Using UPET 0.3.1 with PET-MAD-S 1.6, we searched for the strain along [100] under uniaxial stress that brought the density of HfTi2C3 (C2/m) to 7.72 g/cm³, within a tolerance of 0.01 g/cm³. Only the settings -2, -1, 0, +1 and +2 % were available for the calculations.

The search began at 0 %, which gave 7.81 g/cm³. It is known that stretching a crystal usually lowers its density. As the current value was too high, +1 % was tried next and yielded 7.77 g/cm³. A linear estimate from the last two runs placed the target near +2.2 %. The run at +2 %, the closest available setting, yielded 7.72 g/cm³. The target of 7.72 g/cm³ was thus met within the tolerance, and no further runs were made.